The task here is to find the strain along [100] under uniaxial stress at which WMoN2 (Imm2) has a uniaxial stress of 9.7 GPa, allowing 1.0 GPa either way. The calculations use PBE in VASP 6.6.1. The settings at which I am able to carry out runs are -2, -1, +1 and +2 %.

I start with a run at +1 % and obtain 5.1 GPa.

My result is too low at this point. Since more stretching needs more tensile stress, the next setting should be +2 %. It gives 9.9 GPa.

With this I have reached 9.7 GPa within the tolerance, after two runs in all.

Interpolating between the runs, I would reach exactly 9.7 GPa at about +1.96 %.